# Density across crystals of space group Pmmm: search for a target value

I wanted to find which of 14 crystals of space group Pmmm has a density of 6.68 g/cm³, within 0.40 g/cm³, calculating the density for one candidate at a time with PBE in Quantum ESPRESSO 7.5. For every candidate, the mean atomic mass was known beforehand. It is listed below.

```
candidate   mean atomic mass (u)
Ti2SiGe                    49.11
Sc3AlN4                    27.23
Ir2RuWO8                   66.45
CsKNaScF6                  35.39
CrW3O12                    49.72
CoCu2Ag                    73.47
MnFeNi5Pt                  74.92
MnCoNi5Pt                  75.30
TaCuAgPt                  136.86
CrFePt2                   124.50
Cr3SnO8                    33.56
W3SO12                     48.47
HfTiSiGe                   81.77
Ba2LaAg3O7                 65.32
```

Among crystals of space group Pmmm, earlier results indicate that a higher mean atomic mass usually comes with a higher density. This tells me which candidate to try.

I started with HfTiSiGe and obtained 7.99 g/cm³. To bring the value down, I picked Ir2RuWO8, with a lower mean atomic mass (66.45 u), and got 10.05 g/cm³. The result for Ir2RuWO8 moved away from the target, against the rule of thumb, so mean atomic mass alone does not settle the matter. I continued the search. To bring the value down, I picked Cr3SnO8, with a lower mean atomic mass (33.56 u), and got 5.33 g/cm³. By a linear estimate from the last two results, the target corresponds to a mean atomic mass near 42.97 u. The closest candidate left is W3SO12, at 48.47 u. It gave 6.34 g/cm³. This crystal is the one I was looking for.